How the maximum gap near the Fermi level of SiC (P6_3mc) depends on share of C replaced by N: status of the search

I am looking for the share of C replaced by N at which the maximum gap near the Fermi level of SiC (P6_3mc) comes to 1.747 eV (within 0.100 eV), using PBE+D3(BJ) in VASP. All structures were relaxed beforehand with r2SCAN, and I kept them fixed for the calculations reported here. My runs are restricted to 0, 2.78, 6.25 and 25 %.

At 0 % I get 2.225 eV. Since the first value, taken at one end of the available settings, was too high, the remaining candidates all lie on a single side. Next comes 6.25 %, and it gives 1.444 eV. The linear estimate from the last two runs is about 3.8 %. At 2.78 %, the nearest setting I can use, the result is 2.111 eV. I found no setting that works. The target of 1.747 eV falls between the results for 2.78 % and 6.25 %, and there is no available setting between these two. Both results miss the tolerance. The closest is 6.25 %, at 1.444 eV. Interpolating linearly, I estimate that the target would be reached at about 4.7 %.